For W3MoSe6S2 (single layer), we search for the biaxial strain in its plane that yields a mean nearest-neighbour distance of 2.471 Å, allowing a deviation of 0.001 Å. Each trial is a calculation with SevenNet-l3i5+D3(BJ) in SevenNet. A run is possible at each of -1, 0, +1 and +2 %, and these are the only settings we can use.

We begin at 0 %, where the calculation yields 2.477 Å. The result up to this point is too high. It is known that stretching a crystal usually moves its atoms apart, so the setting has to be shifted accordingly, and with -1 % the calculation gives 2.471 Å. This meets the target of 2.471 Å within the tolerance, and so the search is finished.